**Which of the crystals of space group Pmn2_1 that contain oxygen has the wanted volume per atom**

The question is which of 10 crystals of space group Pmn2_1 that contain oxygen has a volume per atom of 14.4 Å³, within 0.3 Å³. The volume per atom is calculated with WC in SIESTA, one candidate at a time. For each candidate, the table gives the mean atomic mass, which is known in advance.

```
candidate	mean atomic mass (u)
TiWO5	45
FeHO2	22
HfWO5	63
TaVO5	45
InHO2	37
AlHO2	15
YHO2	30
WSnO5	55
GeSnO4	43
HfWO4	71
```

For crystals of space group Pmn2_1 that contain oxygen, earlier calculations indicate that where the mean atomic mass is higher, the volume per atom is mostly larger as well. This trend steers the search. The search opens with GeSnO4, for which the result is 11.1 Å³. The value is too low, which points to a higher mean atomic mass. The next choice, HfWO5 at 63 u, yields 14.2 Å³. With this the result falls inside the tolerance, which identifies the crystal that was looked for.